Finding the biaxial strain in the (100) plane at which ZnAlGaO4 (Imma) reaches a target minimum direct gap

We now ask at which biaxial strain in the (100) plane the minimum direct gap of ZnAlGaO4 (Imma) reaches 5.553 eV, to within 0.040 eV, and we answer this with calculations using PBE0@PBE in GPAW. The starting point for these calculations was a set of structures already relaxed with r2SCAN. The calculations, however, can be carried out only at 0, +1.5, +3 and +4.5 %, so any answer has to come from among these settings.

The search opens with a run at +3 %, which gives 5.272 eV. We are below the target and need a second point to see which way to go. At +4.5 % the calculation gives 4.963 eV. If we draw a straight line through the last two results, it meets the target at roughly +1.6 %. We therefore run at +1.5 %, the closest setting available, and obtain 5.572 eV. The result therefore lies close enough to the target of 5.553 eV, and we stop after three runs.